Target: a band gap of 4.1 eV, within 0.2 eV. Candidates: 11 crystals that contain lanthanum. Method: PBE in CP2K, one crystal per run.

Previous calculations provide the volume per atom for every candidate:

| candidate | volume per atom (Å³) |
|---|---|
| La2Pd3IrSn4 (P4mm) | 23.50 |
| LaAl2B (P6_222) | 18.90 |
| LaYAl2O6 (R32) | 10.82 |
| La2Ta2O9 (C2/m) | 14.97 |
| LaLuCu2O4 (C2/m) | 16.78 |
| LaCu2Si2 (I4/mmm) | 17.43 |
| LaNbPb2O6 (Pmm2) | 18.35 |
| La2SO2 (P-3m1) | 20.13 |
| LaNbO4 (Pmn2_1) | 16.13 |
| LaMg2 (cubic Laves) | 28.83 |
| La2ScInO6 (P2_1/c) | 14.12 |

Earlier results for crystals that contain lanthanum show that those with a larger volume per atom mostly have a smaller band gap. We use this to guide the choice of the next candidate. The first candidate is LaLuCu2O4, and its band gap comes out at 2.5 eV. That is below the target, so the next candidate should have a smaller volume per atom: LaYAl2O6, whose volume per atom is 10.82 Å³. It gives 4.6 eV. The last two results, joined by a straight line, indicate a volume per atom of about 12.24 Å³. The next candidate is therefore La2ScInO6, whose volume per atom of 14.12 Å³ is closest, and the calculation gives 4.0 eV. That result is within the tolerance, so this crystal is the one sought.